Finding the biaxial strain in the (001) plane that gives InAlSb2 (I-42d) a chosen density

We look for the biaxial strain in the (001) plane that gives InAlSb2 (I-42d) a density of 4.90 g/cm³, within 0.01 g/cm³, using PBEsol calculations in VASP. The available runs cover 0, +1, +2 and +3 % and nothing in between.

A first run at 0 % returns 5.03 g/cm³. It is known that stretching a crystal usually lowers its density. With the current value too high, the search moves to +1 % and obtains 4.98 g/cm³.

Drawing a straight line through the last two points puts the target near +2.6 %. The closest setting we can use is +3 %, and it yields 4.90 g/cm³. The value meets the target of 4.90 g/cm³ within the tolerance. The search is complete after three runs.

The table below lists every run described above, in the order in which it was made.

```
strain (%)  density (g/cm³)
0                      5.03
1                      4.98
3                      4.90
```